Which of 15 crystals that contain nickel has a formation energy of −0.1741 eV/atom, within 0.0300 eV/atom? Candidates were calculated one at a time with PBEsol in Quantum ESPRESSO.

Values of the mean nearest-neighbour distance from earlier calculations are given below for all candidates.

| candidate | structure | mean nearest-neighbour distance (Å) |
|---|---|---|
| Ni2Cu3 | C2/m | 2.4692 |
| NiPtGe3 | P3m1 | 2.4708 |
| Ni2AuBi | F-43m | 2.7602 |
| Ni2SiGe | Pmc2_1 | 2.2919 |
| Sr2NiWO6 | Fm-3m | 2.0968 |
| TaNi6SiGe | P-6 | 2.3895 |
| Ti5Nb2NiSi8 | Pm | 2.4275 |
| TiNi2Cu | R3m | 2.4943 |
| Al4NiIrRu2 | R-3m | 2.5171 |
| CaNiGeH | P4/nmm | 2.3003 |
| LiNi3H4 | Pm-3m | 1.8278 |
| NiP2 | Pa-3 | 2.2097 |
| MnFeNi2P2 | Pmn2_1 | 2.1917 |
| CoNi3PdPt3 | P-4m2 | 2.5545 |
| NiRuGe2 | Pmn2_1 | 2.3980 |

Previous results for crystals that contain nickel indicated that the formation energy mostly rose with the mean nearest-neighbour distance, those with a larger mean nearest-neighbour distance having a higher formation energy. The search followed this.

First, TiNi2Cu was calculated: 0.0309 eV/atom. The result was too high. Next came Ti5Nb2NiSi8, with a smaller mean nearest-neighbour distance of 2.4275 Å, which gave −0.6868 eV/atom. Drawing a straight line through the last two results gave a mean nearest-neighbour distance of about 2.4752 Å. NiPtGe3, at 2.4708 Å, was closest among those left and gave −0.1777 eV/atom. This one fell within the tolerance and was taken as the result of the search for −0.1741 eV/atom.